The aim is to find the biaxial strain in the (0001) plane that gives Zn4HgSe2S3 (Cm) an in-plane stress of -1.83 GPa, to within 0.30 GPa. We run calculations with PBEsol in VASP to find it. Only the following settings are possible for the runs: -2, -1, +1 and +2 %.

At -2 %, the first run gives -2.60 GPa. The value so far is too low. We know that more stretching needs more tensile stress. So the next run used -1 %. It gave -1.27 GPa. The settings -2 % and -1 % are neighbours. The target of -1.83 GPa lies between their results. Neither result is within the tolerance. The closest one is -1 %, with -1.27 GPa. A straight line between the two results reaches the target at about -1.4 %.